**Searching among single layers that contain sulfur for a particular electron affinity**

I had 11 single layers that contain sulfur and wanted one with an electron affinity of 4.1 eV, give or take 0.1 eV. Using LDA in GPAW, I calculated the electron affinity for one candidate after another. Before these calculations, I had relaxed the crystal structures with PBE+D3(BJ).

Earlier calculations already give the band gap of each candidate, and I have collected them in the table below.

```
candidate   band gap (eV)
Zr2Se3S               0.2
W2MoS6                1.9
PtS2                  1.7
W3MoS8                1.8
ZrS2                  0.9
ZrHf2TiS8             0.5
ZrHf3Se4S4            0.5
Hf2TiSnS8             0.4
Sb2S3                 0.6
SnP2S6                1.2
MoS2                  1.8
```

Earlier results offer a useful hint for single layers that contain sulfur. Those with a larger band gap mostly have a smaller electron affinity, so I chose with that in mind.

1. The first candidate is MoS2, and its electron affinity comes out as 4.4 eV.
2. That is too high, so next comes a crystal with a larger band gap: W2MoS6, with 1.9 eV. It gives 4.2 eV.

That meets the target of 4.1 eV, so this crystal is the one.